**Screening crystals that contain gadolinium for a desired density**

Among 13 crystals that contain gadolinium, one with a density of 7.378 g/cm³ within 0.200 g/cm³ is sought. Candidates are calculated one after the other with PET-OMat-S using UPET 0.3.1. Each candidate is listed below together with its mean atomic mass, which is already known.

| candidate | structure | mean atomic mass (u) |
|---|---|---|
| GdMg2Pt9 | R-3m | 163.5 |
| LaGdCo4 | F-43m | 88.6 |
| GdBi2IO4 | P4/mmm | 95.8 |
| GdScSb4 | Amm2 | 114.9 |
| GdYAs2 | R-3m | 99.0 |
| Gd2MoSiO8 | I-4 | 47.2 |
| GdY | WC type | 123.1 |
| LaGdH6 | R-3m | 37.8 |
| GdYPt2Pb2 | R3m | 175.1 |
| NaGdInHg | P4/nmm | 123.9 |
| Gd2SiGe | Amm2 | 103.8 |
| GdCr2Ge2 | I4/mmm | 81.3 |
| GdAg | CsCl type | 132.6 |

As earlier results for crystals that contain gadolinium show, those with a higher mean atomic mass mostly have a higher density as well, and this relationship informs the order in which candidates are examined.

For GdYAs2, the first crystal considered, the density comes out as 6.513 g/cm³. The result is below the target, which points to a crystal with a higher mean atomic mass. For GdScSb4, with a mean atomic mass of 114.9 u, the value obtained is 7.275 g/cm³. This crystal is therefore the one that was sought, and the search ends after two runs.